**Selection of crystals of two elements by density of states near the Fermi level**

Among 13 crystals of two elements, one is sought whose density of states near the Fermi level equals 0.71 states/eV per atom, to within 0.02 states/eV per atom. Candidates are calculated one after another with HSE06+D3(BJ), using VASP. Prior to these calculations, the structures were relaxed with r2SCAN+D3(BJ). The candidates and their known values of the mean atomic mass are presented in the following table.

| candidate | structure | mean atomic mass (u) |
|---|---|---|
| AsS | NiAs type | 53 |
| NbTe2 | C2/m | 116 |
| HfTe2 | CdI2 type | 145 |
| HfTe2 | R-3m | 145 |
| HgF | rock salt | 110 |
| As4Te3 | R-3m | 97 |
| HgF | zinc blende | 110 |
| AsS | wurtzite | 53 |
| TaS2 | CdI2 type | 82 |
| AsS | zinc blende | 53 |
| TiTe2 | P6_3/mmc | 101 |
| TiTe2 | CdI2 type | 101 |
| PtSe2 | CdI2 type | 118 |

Earlier results for crystals of two elements show that those with a higher mean atomic mass mostly have a lower density of states near the Fermi level, and this tendency guides the choice of candidates. Starting with HgF (zinc blende), the calculated density of states near the Fermi level amounts to 0.32 states/eV per atom. As the result is too low, AsS (wurtzite) is chosen next, its mean atomic mass of 53 u being lower. It produces 0.70 states/eV per atom. With this value the search is complete, as this crystal meets the requirement.